One candidate at a time, PBE calculations in VASP give the maximum gap near the Fermi level of 10 aluminium-doped crystals, with the aim of reaching 3.9 eV within 0.1 eV. Earlier calculations provide the distance to the site's neighbours for every candidate, as listed in the table.

```
candidate  crystal structure                      defect  mean distance to neighbours (Å)
Cd2HgSeS2               P3m1  Al-doped, cell of 24 atoms                           2.4086
Sc2Si2O7                C2/m  Al-doped, cell of 33 atoms                           1.7766
MgZn4O5                  R3m  Al-doped, cell of 30 atoms                           1.8192
GaInO3                    Cm  Al-doped, cell of 30 atoms                           1.8338
MgZnF4               P-42_1m  Al-doped, cell of 24 atoms                           1.8635
Ga7AsP6                 Imm2  Al-doped, cell of 28 atoms                           2.3857
SiGeO4                P2_1/c  Al-doped, cell of 36 atoms                           1.8978
MgZn3O4                 Amm2  Al-doped, cell of 32 atoms                           1.8126
ZnCdTe2                 P3m1  Al-doped, cell of 36 atoms                           2.7319
HfSnSe2S2                 C2  Al-doped, cell of 30 atoms                           2.3333
```

Since earlier results for aluminium-doped crystals show that those with a larger distance to the site's neighbours mostly have a smaller maximum gap near the Fermi level, the distance to the site's neighbours of each candidate offered a guide to where its maximum gap near the Fermi level would lie.

1. The first result is that of Al-doped MgZn3O4: 1.4 eV.
2. The result is too low. Turning to a smaller distance to the site's neighbours, the next candidate is Al-doped Sc2Si2O7 (1.7766 Å), which gives 3.9 eV.

With this, the search has found the crystal it was looking for after two runs.